# Searching crystals of four elements for a target transverse speed of sound

Which of 12 crystals of four elements has a transverse speed of sound of 3.417 km/s, within 0.100 km/s? To find out, I calculated the transverse speed of sound with MACE-MPA-0 in MACE 0.3.16 for one candidate after another.

I already had the mean atomic mass of each candidate. The list follows.

```
candidate            mean atomic mass (u)
MgPbTeSe (R3m)                        110
Zr2Hf3TiN6 (Cm)                        71
Cd6TeSe4S (P3m1)                       96
Cd2Hg3Te3Se2 (Cm)                     137
HfTaNbN3 (Cm)                          82
Na6CuAgO4 (R-3)                        31
HfTi3Ni4Si4 (P-43m)                    56
La3Ti2AlO9 (P4/mmm)                    46
NbWSi3Ge (Amm2)                        72
ZrTi2Pb3O9 (Cmm2)                      64
LiPTeO6 (Imma)                         29
GaIn5SbAs5 (Cm)                        95
```

In my earlier results for crystals of four elements, those with a higher mean atomic mass mostly have a lower transverse speed of sound. I used this to guide the choice, but only within crystals of four elements.

I calculated Cd6TeSe4S first. The result was 1.609 km/s. Since the result was too low, the next candidate needed a lower mean atomic mass. I chose La3Ti2AlO9, with 46 u, and got 3.815 km/s. A linear estimate from the last two results points to a mean atomic mass of about 55 u. Among those left, HfTi3Ni4Si4 with 56 u comes closest, and its result was 3.448 km/s. Since this result is within the tolerance, I stopped here. This is the crystal the search was for.